The task is to find the thickness of a film with (110) faces at which Cs2WCl6 (Fm-3m) has a work function of 4.224 eV, to within 0.001 eV. Each run uses PBEsol in Quantum ESPRESSO 7.5. Runs can only be done at 3.6, 7.2, 10.7 and 14.3 Å. Nothing in between is available.

The search begins at 7.2 Å, with a result of 4.180 eV.
This is too low, and a single run does not show which way to go. A second run at 3.6 Å gives 3.994 eV.
The last step went the wrong way, so the next run is at 10.7 Å, on the other side. It gives 4.221 eV.
The value moved toward the target without reaching it. Going further, to 14.3 Å, gives 4.224 eV.
This meets the tolerance, which ends the search after four runs.

The following table summarizes every run so far, in chronological order.

```
thickness (Å)  work function (eV)
7.2                         4.180
3.6                         3.994
10.7                        4.221
14.3                        4.224
```